### Determination of the biaxial strain in the (001) plane at which PtRhW6 (P4/mmm) attains a target volume per atom

The aim was to find the biaxial strain in the (001) plane for which the volume per atom of PtRhW6 (P4/mmm) equals 15.38 Å³ to within 0.02 Å³. To this end, PBEsol calculations were run with VASP 6.6.1. Only the settings -2, -1, 0, +1 and +2 % can be used for the runs.

The first run, at 0 %, gave 15.30 Å³. So far the result is too low. It is known that stretching a crystal usually gives it more volume. Accordingly, +2 % is chosen as the next setting, and 15.47 Å³ is obtained. According to a straight line through the last two runs, the target lies at about +0.9 %. The closest setting available, +1 %, gave 15.39 Å³. This lies within the tolerance, and the search is ended.